Calculations with PET-OMat-S in UPET 0.3.1, one candidate at a time, are to find which of 14 crystals that contain tin has a shear modulus of 32.14 GPa within 2.00 GPa.

The table below lists the mean nearest-neighbour distance of every candidate, taken from earlier calculations.

```
candidate	structure	mean nearest-neighbour distance (Å)
Co3Ni3Sn2	Pmm2	2.5545
Si4SnC5	Cm	1.9144
NiPdSn8	C222	2.7520
NiAuSnSb	P3m1	2.6635
TaSnS8	P422	2.2336
Mg2SnO4	spinel	2.0250
FeCo2Sn3	Cmmm	2.6324
Ge2SnTe2Se	P3m1	2.8514
NiAu3Sn4	P2/m	2.7040
InCu2Sn	P-6m2	2.6229
Rh4SnAs	R-3m	2.4835
CoCu2Sn	P4mm	2.5529
Mn3Ni3Sn2	P4mm	2.6437
LaRhSn3	I4mm	2.7640
```

For crystals that contain tin, earlier results show that a larger mean nearest-neighbour distance mostly goes with a lower shear modulus, and this guides the choice. The calculation for Mn3Ni3Sn2, taken first, yields 60.27 GPa. Since the result is too high, Ge2SnTe2Se is taken next, with its larger mean nearest-neighbour distance of 2.8514 Å. It gives 17.23 GPa. A linear estimate from the last two results places the target near a mean nearest-neighbour distance of 2.7794 Å. The closest remaining candidate is LaRhSn3 (2.7640 Å), which gives 21.01 GPa. The result is too low, which points to a smaller mean nearest-neighbour distance. The next candidate is therefore NiAuSnSb, with a mean nearest-neighbour distance of 2.6635 Å, and it gives 32.70 GPa. This crystal matches the target, and the search ends here.